Target band gap of Al2Ga3As2P3 (R3m) and the corresponding shear strain between [0001] and [1-100]

For Al2Ga3As2P3 (R3m), the shear strain between [0001] and [1-100] that brings the band gap to 0.912 eV within 0.009 eV was sought through calculations with PBEsol in CP2K. Only the values 0, +1.5, +3 and +4.5 % can be sampled in the calculations.

At 0 %, the first calculation yielded 1.087 eV. With the first run placed at the end of the range and its value found to be too high, the settings on one side were excluded. The calculation at +3 % followed and gave 0.987 eV. A straight line through the last two runs reaches the target at about +5.2 %. The nearest available setting, +4.5 %, gave 0.913 eV. This lies within the tolerance, and the search was ended after three runs.